Goal: an elastic constant C11 of 345 GPa, within 10 GPa, among 12 crystals of two elements. Method optB88-vdW, program SIESTA, one crystal per run.

Formation energy for each candidate, from earlier calculations:

\begin{tabular}{lr}
\hline
candidate & formation energy (eV/atom) \\
\hline
LaCd (CsCl type) & -0.34 \\
GaN (zinc blende) & -0.75 \\
HgTe (wurtzite) & -0.17 \\
CoSi2 (fluorite) & -0.36 \\
Mg2Sn (antifluorite) & -0.23 \\
TiPd3 (Cu3Au type) & -0.65 \\
IrPb (P6/mmm) & 0.40 \\
SrGe2 (I4/mmm) & -0.35 \\
CdO (rock salt) & -1.35 \\
YS (rock salt) & -2.36 \\
HfN (rock salt) & -2.13 \\
MoP (WC type) & -0.62 \\
\hline
\end{tabular}

Previous results for crystals of two elements: higher formation energy, mostly lower elastic constant C11. Used to order the candidates. Start with HfN: 595 GPa. Too high, so the search moves to a higher formation energy. Mg2Sn, with -0.23 eV/atom, gives 75 GPa. Estimate by straight line: formation energy ≈ -1.22 eV/atom. Next CdO (-1.35 eV/atom): 242 GPa. End of search, no crystal found. Bounds on formation energy implied by the results and the guiding rule: -2.13 eV/atom to -1.35 eV/atom. No untried candidate lies inside these bounds. Closest: CdO (242 GPa).